The aim here is to find the strain along a shortest lattice vector under uniaxial stress at which the minimum direct gap of Ge2PBr (single layer) reaches 1.654 eV, within 0.020 eV. Calculations with SCAN in VASP provide the answer. The geometry of each crystal came from an earlier relaxation with PBE, a method other than the one used for the values here. Runs are available at -2.4, -1.2, 0, +1.2 and +2.4 % and at no other settings.

A first calculation at 0 % yields 1.447 eV. Since the value is too low and the direction is not yet known, a second run is made at -1.2 %. It yields 1.558 eV. A linear estimate from the last two runs points to roughly -2.2 %, so the next run uses the nearest available setting, -2.4 %, and yields 1.651 eV. This result is close enough to the target of 1.654 eV, and the search stops.